# Finding the biaxial strain in the (10-10) plane at which PdSb (NiAs type) reaches a given volume per atom

PdSb (NiAs type): which biaxial strain in the (10-10) plane gives a volume per atom of 21.77 Å³, to within 0.03 Å³? Calculations with PBE in VASP 6.6.1 should answer this. Possible settings for the runs: 0, +1.5, +3 and +4.5 % only.

The first calculation, at 0 %, comes out at 21.09 Å³. +1.5 % next, because the value is too low and stretching a crystal usually gives it more volume. Result: 21.31 Å³. A straight line through the last two runs reaches the target at about +4.6 %. Nearest available setting is +4.5 %, which gives 21.78 Å³. That meets the target of 21.77 Å³ within tolerance. No further runs needed.